For BN (P6_3/mmc), the biaxial strain in the (0001) plane giving an in-plane stress of 16.1 GPa, within 2.0 GPa, was sought. The runs used rev-vdW-DF2 in VASP 6.6.1. Runs were available for -2, -1, +1 and +2 %, and only for these.

The search began at +2 %, which gave 19.6 GPa. The result up to this point was too high, and more stretching needs more tensile stress. The search accordingly moved to -1 %, where the value was -11.4 GPa. With the target between the values at -1 % and +2 %, the setting +1 % was chosen from between them. It gave 10.3 GPa. Neither +1 % nor +2 % gave a result within the tolerance, although the target of 16.1 GPa lay between their results and no available setting lay between them. The closest result was 19.6 GPa, for +2 %. A straight line between the two results reached the target at about +1.6 %.